# Tuning the effective hole mass of NbIBrO (single layer) through the biaxial strain in its plane

Which biaxial strain in its plane brings the effective hole mass of NbIBrO (single layer) to 4.607 mₑ, within 0.300 mₑ? PBE calculations in GPAW give the answer. We can run at -0.75, 0, +0.75 and +1.5 % only.

The first run, at 0 %, gives 3.853 mₑ. This is below the target. With a single run the direction is unclear, so +1.5 % is tried next: 2.670 mₑ.

Drawing a straight line through the last two results puts the target near -0.96 %. The closest available setting is -0.75 %, which gives 5.443 mₑ. The search ends without a match. Of -0.75 % and 0 %, whose results enclose the target 4.607 mₑ, 0 % is closer with 3.853 mₑ, but still outside tolerance. A linear estimate places the target at about -0.36 %.